For MoSe2 (P6_3/mmc), we look for the biaxial strain in the (0001) plane giving a strain normal to the plane of -0.3 %, accepting results within 0.1 %. The calculations use PBE+D3(BJ) in the unnamed code. The workflow supports runs at the following settings only: -1.6, -0.8, +0.8 and +1.6 %.

We start at -0.8 %, which gives 0.3 %.

Because a crystal that is stretched in a plane usually gets thinner across it and the current value is too high, the workflow selects +0.8 % as the next setting. It returns -0.3 %. This meets the target of -0.3 % within the tolerance, which concludes the search.